Choosing the biaxial strain in the (001) plane at which Zr3AlN (Cmcm) attains a required volume per atom

For Zr3AlN (Cmcm), which biaxial strain in the (001) plane gives a volume per atom of 17.576 Å³, within 0.010 Å³? We answer this with calculations in SevenNet 0.13.0, using SevenNet-0. Runs are possible at -1.5, -1, -0.5 and 0 % and at no other settings.

The first run, at 0 %, gives 17.660 Å³.

So far the result is too high. Given that stretching a crystal usually gives it more volume, the setting on the side indicated is −0.5 %, and it yields 17.570 Å³. The result falls within the tolerance, so no further runs are needed. In all, two runs were made.